The band gap of GeO2 (rutile) as a function of biaxial strain in the (100) plane

The study seeks the biaxial strain in the (100) plane at which GeO2 (rutile) has a band gap of 1.17 eV, within 0.02 eV. We run LDA in SIESTA to find it. Runs are available at 0, +1.5, +3 and +4.5 % and at no other setting.

Our first run uses +4.5 % and returns 0.90 eV.

Because the first run sits at an extreme setting and falls short of the target, every remaining candidate lies on one side of it. The next run uses +1.5 % and yields 1.16 eV.

The value is close enough to the target, so the search concludes after two runs.